The question considered here is the pressure at which W4SeS7 (P3m1) attains a density of 8.397 g/cm³, with a tolerance of 0.010 g/cm³. Calculations with PBE+D3(BJ), carried out in GPAW, are used to answer it. Calculations are available only at 0, 0.5, 1 and 2 GPa.

At 0 GPa, the starting point, the calculation gives 8.130 g/cm³. Pressure raises the density, as is known. As the value so far is too low, the search continues with 0.5 GPa, which produces 8.206 g/cm³. On a linear estimate from the last two points, the target would be met at about 1.76 GPa. A run at 2 GPa, the nearest setting available, gives 8.400 g/cm³. This is within the tolerance of the target, and the search ends here.

The table below summarises every run described above, in the sequence in which it was performed.

| pressure (GPa) | density (g/cm³) |
|---|---|
| 0 | 8.130 |
| 0.5 | 8.206 |
| 2 | 8.400 |